Search over the strain along [0001] under uniaxial stress for Ta2InSnS4 (P-6m2), target density 7.278 g/cm³, tolerance 0.009 g/cm³. Method PBEsol, program VASP 6.6.1. Available settings for the runs: -1.5, -0.75, 0, +0.75 and +1.5 %. No other values can be run.

Run 1, at 0 %, gives 7.365 g/cm³. Current value: too high. Since stretching a crystal usually lowers its density, the next setting is +1.5 %. Result: 7.276 g/cm³. That meets the target 7.278 g/cm³ within tolerance. Search stopped after two runs.